Calculations with PET-OMat-S in UPET are used to determine the pressure at which SiGe (zinc blende) reaches a maximum zone-centre phonon frequency without LO shift of 413.2 cm⁻¹, allowing a deviation of 1.0 cm⁻¹. Calculations are available only at 0, 1, 2, 3 and 4 GPa, so the answer can be given only in terms of these settings.

At 0 GPa, the initial run produces 398.7 cm⁻¹. With the first run at one end of the range producing a value that was too low, only settings lying on one side were left to examine. Of these, 1 GPa came next, and the result was 403.9 cm⁻¹.

A straight line through the last two runs reaches the target at about 2.8 GPa. The nearest available setting is 3 GPa, which gives 413.6 cm⁻¹. No further calculation is required, as this result already lies within the tolerance.